Task: among 12 crystals that contain nitrogen, locate one whose band gap lies within 0.1 eV of 3.0 eV. Each candidate gets its own LDA calculation in CP2K. The structures come from an earlier relaxation with PBEsol, a different method from the one used here.

Known beforehand for all candidates, the mean atomic mass is:

```
candidate,mean atomic mass (u)
ScAl2Ga3N6 (P3m1),33
CrMoN2 (Cm),44
Ti2Mo2CN3 (Imm2),43
Y3Si6N11 (P4bm),29
ScAlGaN3 (P3m1),31
Ge2SiN4 (P2_1/m),33
YScN2 (Cm),40
Si2GeSn3N8 (Imm2),43
Ge3N2O3 (Cmc2_1),37
InB3N4 (P-43m),25
In5AsP2N2 (I-4m2),74
YInN2 (Cmmm),58
```

Within crystals that contain nitrogen, earlier results show that a higher mean atomic mass mostly means a smaller band gap. The search relies on this rule for these crystals only. We begin the search at Si2GeSn3N8, which yields 1.0 eV. Too low. We pick InB3N4 with a lower mean atomic mass of 25 u and obtain 3.4 eV. The linear estimate from the last two results points to a mean atomic mass near 28 u. The closest remaining candidate is Y3Si6N11, at 29 u. Result: 3.0 eV. That settles it. This crystal is the one sought, found after three runs.